## Finding the biaxial strain in the (0001) plane that gives PtS2 (CdI2 type) a target density

Target: a density of 8.675 g/cm³ ± 0.006 g/cm³ for PtS2 (CdI2 type). The setting varied is biaxial strain in the (0001) plane, and each run is an LDA calculation in GPAW. The available settings are limited to -1.6, -0.8, 0, +0.8 and +1.6 %.

A first calculation at 0 % returns 8.708 g/cm³. The value so far is too high. Since stretching a crystal usually lowers its density, the next run used +1.6 %, which gave 8.622 g/cm³. The last two runs, joined by a straight line, point to about +0.61 %. Taking the nearest available setting, +0.8 %, gives 8.671 g/cm³. This is within the tolerance of the target, so the search ends here.